Tuning the volume per atom of AgO (P4_2/mmc) by biaxial strain in the (001) plane

For AgO (P4_2/mmc), the volume per atom depends on the biaxial strain in the (001) plane. This search finds the biaxial strain in the (001) plane that gives a volume per atom of 14.02 Å³, within 0.02 Å³. The calculations are done with PET-OMAD-S in UPET. Only the settings -1.6, -0.8, 0, +0.8 and +1.6 % are available for runs.

The first run is at 0 %. It gives 14.22 Å³. The current value is too high. It is known that stretching a crystal usually gives it more volume. The search therefore moves to −0.8 %, which gives 14.12 Å³. A straight line through the last two runs reaches the target at about −1.60 %. The nearest available setting is −1.6 %. The run at −1.6 % gives 14.01 Å³. This value lies within the tolerance. The search is complete after three runs.